Using WC in SIESTA, we look for the share of Ni replaced by Pd at which Ni3Sb4 (C2/m) reaches a lattice parameter b of 4.261 Å, allowing 0.010 Å either way. Only a fixed set of settings is available for runs, namely 0, 33.3, 66.7 and 100 %.

The first run, at 0 %, gives 4.018 Å. With the first run at one end of the range and its value too low, the remaining choices all lie on one side. Running 66.7 % gives 4.144 Å. Going further in the same direction, the run at 100 % gives 4.266 Å. With that, the result is inside the tolerance and no further runs are needed. For reference, interpolation between the runs gives about 98.6 % for exactly 4.261 Å.